## The band gap of crystals of 5 elements and the search for a match

Can one of 10 crystals of 5 elements reach a band gap of 3.36 eV? A match within 0.20 eV counts. We test candidates one after another with HSE06@PBE, run in GPAW. Before these calculations, the structures had been relaxed with PBEsol. The table below gives the mean atomic mass of each candidate, which is known in advance.

| candidate | structure | mean atomic mass (u) |
|---|---|---|
| Ge3Sn3Te3SeS2 | Cm | 92 |
| MgZnCd4Te4Se2 | P3m1 | 101 |
| Zr2HfSi2GeN8 | Cm | 43 |
| CaHf2ZnO4F4 | Cm | 50 |
| KNaTaNbO6 | Pmmm | 43 |
| KLaHfSnO6 | P4mm | 57 |
| SrCaHfGeO6 | F-43m | 47 |
| Al2GaInAsP3 | Pm | 51 |
| Ag2SiSnCO7 | P2_1/m | 41 |
| AlGaInAs2P | Pm | 65 |

Earlier results give a useful hint, at least for crystals of 5 elements. The mean atomic masses and band gaps mostly move in opposite directions. So a candidate with a higher mean atomic mass likely has a smaller band gap. The search begins with Al2GaInAsP3. The calculation gives 1.89 eV. That is too low. So the next crystal should have a lower mean atomic mass. We pick Ag2SiSnCO7, with 41 u. It gives 3.44 eV. So the search has found its crystal. It took two runs.